## Crystal selection by minimum direct gap among crystals of space group R3m

Using VASP and r2SCAN, the minimum direct gap is calculated for candidates from a set of 10 crystals of space group R3m, one at a time, until a value within 0.1 eV of 1.1 eV is found.

For each candidate, the volume per atom from earlier calculations is as follows.

| candidate | volume per atom (Å³) |
|---|---|
| GaSbAsP | 28.7 |
| ScZnGaO4 | 11.4 |
| NaAsNCl | 16.0 |
| Cd2AsI | 34.1 |
| Zn2HgS3 | 21.6 |
| ScH3C3O6 | 8.6 |
| AlBN2 | 8.2 |
| CdPbTe2 | 41.0 |
| Al2In5As5P2 | 26.0 |
| BaHfN2 | 19.8 |

In earlier results for crystals of space group R3m, crystals with a larger volume per atom mostly had a smaller minimum direct gap, and this is used to direct the search.

1. Candidate 1: GaSbAsP. Calculated minimum direct gap: 0.9 eV.
2. The value is too low. Al2In5As5P2, with its smaller volume per atom of 26.0 Å³, is calculated next and yields 0.7 eV.
3. Contrary to the guiding assumption, Al2In5As5P2 gives a value further from the target. Volume per atom alone does not account for the result. Further candidates are calculated. To raise the result, Zn2HgS3 is chosen, whose volume per atom is smaller (21.6 Å³). Its value is 1.1 eV.

The result agrees with the target of 1.1 eV within the tolerance. This crystal is therefore the one sought, found after three runs.